The task is to find, among 8 crystals with the zinc-blende structure, a crystal whose band gap is 1.33 eV within 0.04 eV. Each candidate is calculated in turn with LDA+SOC, using GPAW 26.7.0. Before these calculations were made, each structure was relaxed using r2SCAN.

For every candidate the mean atomic mass is known beforehand, as listed here.

```
candidate,mean atomic mass (u)
SnC,65.36
SiSn,73.40
TiC,29.94
GaP,50.35
SiGe,50.36
GaAs,72.32
SiC,20.05
ZrC,51.62
```

Previous results for crystals with the zinc-blende structure suggest that a higher mean atomic mass generally accompanies a smaller band gap. The choice of candidate is guided by this. Take SiSn first. Its calculated band gap is 0.28 eV. Since the value is too low, we choose TiC, with a lower mean atomic mass of 29.94 u, and obtain 0.35 eV. That is too low, so we turn to a crystal with a lower mean atomic mass: SiC, whose mean atomic mass is 20.05 u. It gives 1.31 eV. So this is the crystal we were seeking, and no further candidates need be examined.